The target was a substitution energy of 0.294 eV, within 0.060 eV, and the candidates were 11 tin-doped crystals that contain germanium. I calculated them one at a time with r2SCAN+rVV10 in the unnamed plane-wave code. I started from the distance to the site's neighbours values that earlier calculations had produced for the candidates:

```
candidate    crystal structure                      defect  mean distance to neighbours (Å)
GeSe                      Pnma  Sn-doped, cell of 32 atoms                             2.72
ScGeSbTe4                  R3m  Sn-doped, cell of 28 atoms                             3.12
Ge2Sb4Te7Se                 Cm  Sn-doped, cell of 28 atoms                             3.07
ScGaSiGeO7                  P1  Sn-doped, cell of 44 atoms                             1.98
Al6Ge5                    R-3c  Sn-doped, cell of 44 atoms                             2.77
GeO2                  P4_12_12  Sn-doped, cell of 24 atoms                             1.94
FeGe2                   I4/mcm  Sn-doped, cell of 24 atoms                             2.95
GeBiSb3Se7                P3m1  Sn-doped, cell of 48 atoms                             2.90
Ti4Co7Ge6                Im-3m  Sn-doped, cell of 34 atoms                             2.50
GeSe2                    I-42d  Sn-doped, cell of 48 atoms                             2.80
Ge2As2Te5                P-3m1  Sn-doped, cell of 36 atoms                             3.04
```

I relied on a trend seen in earlier results for tin-doped crystals that contain germanium: a larger distance to the site's neighbours mostly came with a lower substitution energy. I started with Sn-doped ScGeSbTe4, which gave -0.720 eV. The result fell short, so the next pick was Sn-doped GeSe, which has a smaller distance to the site's neighbours (2.72 Å). That gave 2.075 eV. From a linear estimate based on the last two results, the target corresponded to a distance to the site's neighbours of roughly 2.97 Å. The closest remaining candidate was Sn-doped FeGe2, at 2.95 Å, which gave 0.324 eV. With this crystal inside the tolerance, the search was complete after three runs.